The question was which of these 12 crystals of space group P-3m1 has a volume per atom of 25.610 Å³, give or take 0.500 Å³. I ran the candidates one by one with HSE06+D3 in VASP.

The table lists the mean atomic mass of each candidate. These values were known beforehand.

```
candidate    mean atomic mass (u)
TiAs2O6F2                    30.2
Pt3SnS8                      80.0
Sb2Te3                      125.3
TiP2O6F2                     22.2
ZrHf3S8                      73.6
Sb2S3                        67.9
Zr2Se3S                      75.2
Mg2Sc2Te2S3                  54.4
Mg2Al2Se5                    55.3
WSeS                         98.3
TiN2O6F2                     19.1
HfW2O8                       61.3
```

I chose by mean atomic mass. In earlier results for crystals of space group P-3m1, crystals with a higher mean atomic mass mostly have a larger volume per atom.

TiP2O6F2 came first, with a result of 12.907 Å³. That is too low, so I picked a crystal with a higher mean atomic mass: Zr2Se3S, at 75.2 u. It gave 25.312 Å³. This one fits, so I stopped here.